This experiment determines, with PET-OMAD-S in UPET 0.3.1, the thickness of a film with (111) faces at which Sn (fcc) has a mean nearest-neighbour distance within 0.002 Å of 3.254 Å. Calculations can be carried out at the following settings only: 8.2, 10.9, 13.7 and 16.4 Å.

First setting: 16.4 Å. Result: 3.269 Å.

The first run used an end setting of the range and its result was too high, so only settings on one side remain. The next is 13.7 Å, which gives 3.253 Å.

This is within the tolerance, and the search ends.